Among 8 films with (001) faces, one with an electron affinity of 5.6 eV, within 0.1 eV, is sought. Candidates are calculated one at a time with r2SCAN in GPAW 26.7.0. Earlier calculations give the band gap of each candidate:

| candidate | crystal structure | film | band gap (eV) |
|---|---|---|---|
| AlGaS3(001) | C2/m | 6.8 Å | 2.418 |
| BaWO4(001) | I4_1/a | 6.3 Å | 5.073 |
| AlAs(001) | Pa-3 | 7.0 Å | 2.045 |
| PdPtAs4(001) | P2_1/c | 6.0 Å | 0.282 |
| MgO(001) | – | 8 Å, Mg at the surface | 4.271 |
| TaInO4(001) | P2/c | 10.3 Å | 3.286 |
| BaBr2(001) | Pnma | 14.8 Å | 5.005 |
| SnO2(001) | P4_2/mnm | 8.0 Å | 1.100 |

For films with (001) faces, earlier results link a larger band gap to lower values of electron affinity in most cases, which guides the choice of candidate.

The search starts with TaInO4(001): 3.7 eV. Too low. Moving to a smaller band gap, the next candidate is SnO2(001) (1.100 eV), which yields 5.6 eV. That meets the target of 5.6 eV, and the search stops after two runs.